# Finding the share of Tl replaced by In that gives Tl3SbS4 (I-43m) a chosen effective hole mass

For Tl3SbS4 (I-43m), the question is which share of Tl replaced by In gives an effective hole mass of 0.51 mₑ within 0.01 mₑ. It is answered with WC calculations, run in GPAW. The crystal structures had been relaxed with PBE before these calculations. Only the settings 0, 33.3, 66.7 and 100 % are available for runs.

At 0 %, the first run yields 0.71 mₑ. The first run used a setting at one end of the available range, and its result was too high. Only settings on one side of it remain, so the next run uses 66.7 %, which gives 0.53 mₑ. The last step went the right way but not far enough, so the next run is at 100 %, further on. It gives 0.51 mₑ. The result lies within the tolerance, and the search stops here.